The density of crystals of two elements: looking for a match

The task is to find, among 9 crystals of two elements, a crystal with a density of 5.407 g/cm³ give or take 0.200 g/cm³. We work through the candidates one by one, using BEEF-vdW in VASP 6.6.1. The table below lists the mean atomic mass of each candidate, which is already known.

| candidate | mean atomic mass (u) |
|---|---|
| TaSe2 (CdI2 type) | 113 |
| GaP (zinc blende) | 50 |
| ZnS (P6_3mc) | 49 |
| NbIr (P4/mmm) | 143 |
| HgS (zinc blende) | 116 |
| GaF (zinc blende) | 44 |
| CdO (rock salt) | 64 |
| TaS2 (CdI2 type) | 82 |
| FeI2 (CdI2 type) | 103 |

When choosing among crystals of two elements, it helps that a higher mean atomic mass has mostly gone with a higher density in earlier results for such crystals. We let this guide the search.

Our first calculation is for GaF, with a result of 3.051 g/cm³. Too low. The next candidate should have a higher mean atomic mass, so we pick CdO, with 64 u, and get 7.665 g/cm³. From a straight line through the previous two results, the target should sit at a mean atomic mass near 54 u. The best match left is GaP, whose mean atomic mass is 50 u, and it gives 3.977 g/cm³. So the search ends without a match. Going by the results so far and the rule that guided the search, the crystal we want should have a mean atomic mass between 50 u and 64 u, but none of the untried candidates falls in that range. The closest result was that of GaP, at 3.977 g/cm³.